# Screening crystals with the rock-salt structure for a given minimum direct gap

Which of 11 crystals with the rock-salt structure has a minimum direct gap of 5.3 eV, within 0.2 eV? The minimum direct gap is calculated with LAK in VASP, one candidate at a time. Before starting, the mean atomic mass of each crystal is available, as follows.

```
candidate,mean atomic mass (u)
RbBr,82.69
KI,83.00
PbTe,167.40
GeTe,100.11
LiCl,21.20
SrO,51.81
AlN,20.49
NaI,74.95
KF,29.05
NaBr,51.45
NaCl,29.22
```

For crystals with the rock-salt structure, a higher mean atomic mass has mostly gone with a smaller minimum direct gap in earlier results. This guides the choice here.

The first crystal calculated is NaI, giving 4.5 eV. Result below target. Next candidate SrO, whose mean atomic mass of 51.81 u is lower. It gives 3.9 eV. This went the wrong way. SrO does not follow the rule, so there is more to it than the mean atomic mass. Search continues. Result below target. Next candidate KF, whose mean atomic mass of 29.05 u is lower. It gives 6.7 eV. Linear estimate from the last two results: target near a mean atomic mass of 40.43 u. Closest remaining candidate is NaBr (51.45 u). Result: 5.3 eV. This crystal meets the target of 5.3 eV. Search ended after four runs.